### Screening crystals of space group Pm-3m that contain boron for a specified bulk modulus

Sought: one of 9 crystals of space group Pm-3m that contain boron with a bulk modulus of 58.2 GPa, within 4.0 GPa. Candidates are calculated one at a time with MACE-MPA-0 in MACE 0.3.16. For each candidate, the mean nearest-neighbour distance from earlier calculations is:

| candidate | mean nearest-neighbour distance (Å) |
|---|---|
| SrB6 | 1.889 |
| CaB6 | 1.855 |
| BaB6 | 1.935 |
| LaSc3B | 2.618 |
| Mg3InB | 2.488 |
| YB6 | 1.836 |
| PrB6 | 1.869 |
| Sc3PbB | 2.538 |
| GdNi3B | 2.186 |

For crystals of space group Pm-3m that contain boron, earlier results link a larger mean nearest-neighbour distance to a lower bulk modulus in most cases. The choice follows this rule.

1. The first candidate is YB6, with a bulk modulus of 168.0 GPa.
2. This is too high, so the next candidate has a larger mean nearest-neighbour distance: Mg3InB, with 2.488 Å. It gives 56.1 GPa.

The result is within the tolerance. This crystal is the one sought, found after two runs.